## Screening crystals that contain tungsten for a target band gap

We have 9 crystals that contain tungsten and want one with a band gap of 2.95 eV, allowing 0.01 eV. Calculations with HSE06@PBE in GPAW are made for one candidate at a time. The crystal structures used here had been relaxed beforehand with rev-vdW-DF2.

Each candidate's mean atomic mass is already available. The table below collects these values.

```
candidate   structure  mean atomic mass (u)
WMoTeSeS2        P3m1                 91.75
WMoTe4             Cm                131.70
W2SeS3           P3m1                 90.47
W2TeSe3        Pmn2_1                122.03
WMo3S8           Pmm2                 60.68
WMoO6          Pmc2_1                 46.97
WMoTe3S        Pmc2_1                115.77
WTe2              R3m                146.35
WMo3Te3Se5       P3m1                104.11
```

Earlier results for crystals that contain tungsten show that those with a higher mean atomic mass mostly have a smaller band gap. We use this to guide the choice. The first candidate is WMo3S8, and its band gap comes out as 1.38 eV. Too low, then, and so the next candidate should have a lower mean atomic mass. We take WMoO6 (46.97 u) and find 2.95 eV. This is the crystal we were looking for, and the search ends here after two runs.